This search goes through 9 crystals of space group Pnma one at a time, calculating the net spin moment per atom outside the frozen 4f shells with PBE+U in VASP, until one reaches 0.93 μB within 0.10 μB.

For each candidate, the volume per atom from previous calculations is listed below.

| candidate | volume per atom (Å³) |
|---|---|
| EuTm2O4 | 14.3 |
| GdHoOs | 24.4 |
| Gd2ErNi | 26.5 |
| PrEuCuS3 | 22.0 |
| Gd2TmRu | 27.0 |
| ErVO3 | 11.5 |
| SmMnO3 | 12.2 |
| Nd2EuFeGe2 | 25.9 |
| PrFeO3 | 12.3 |

As a guide: in earlier results for crystals of space group Pnma, a larger volume per atom usually came with a larger net spin moment per atom outside the frozen 4f shells.

Starting with PrFeO3: 0.00 μB.

Below target, hence a candidate with a larger volume per atom: EuTm2O4, with 14.3 Å³, giving 1.00 μB.

That is the one. Two runs in all.